Selecting among crystals that contain calcium by effective electron mass

Among 15 crystals that contain calcium, one is sought whose effective electron mass is 0.25 mₑ, within 0.06 mₑ. Each candidate is calculated in turn, using PBEsol in VASP.

For each candidate, the band gap is already known from earlier calculations. The following table gives these values.

| candidate | structure | band gap (eV) |
|---|---|---|
| CaHfMoO6 | P312 | 2.7 |
| SrCaOsH6 | F-43m | 2.5 |
| Ca2LaTaO6 | Pmm2 | 2.3 |
| CaZr2PbO6 | Cmmm | 2.8 |
| CaLi2SiO4 | P3_121 | 4.8 |
| Ca5Te4O | I4/mmm | 1.0 |
| CaMgInAgSe4 | I-4 | 1.2 |
| BaCa2Ti3O9 | Cmmm | 1.8 |
| CaHgAsI | Pmm2 | 1.1 |
| CaAl2S4 | spinel | 2.4 |
| Ca2H3NO6 | P-62m | 2.7 |
| CaCu2SnSe3S | Cm | 0.4 |
| CaHfO3 | P6_3/mmc | 3.7 |
| CaSnO3 | cubic perovskite | 1.7 |
| Ca2Zn2SeS3 | P3m1 | 1.4 |

For crystals that contain calcium, a larger band gap mostly goes with a larger effective electron mass. The search uses this as a guide. The first candidate is CaLi2SiO4. Its effective electron mass comes out as 0.62 mₑ. Since this is too high, CaHfO3 is chosen next. Its band gap, 3.7 eV, is smaller. It gives 0.46 mₑ. By a linear estimate, the target needs a band gap of about 2.3 eV. Among the remaining crystals, Ca2LaTaO6 is closest (2.3 eV). It gives 0.59 mₑ. The value for Ca2LaTaO6 does not follow the rule of thumb. It moved away from the target. Other factors besides the band gap matter. The search continues. With the result above the target, we chose Ca2Zn2SeS3, which had a smaller band gap at 1.4 eV, and got 0.18 mₑ. On a straight line through the last two points, the target lies at a band gap of about 1.6 eV. CaSnO3, with 1.7 eV, is nearest among those left. Its result is 0.22 mₑ. The value is close enough to 0.25 mₑ. This crystal is therefore the answer.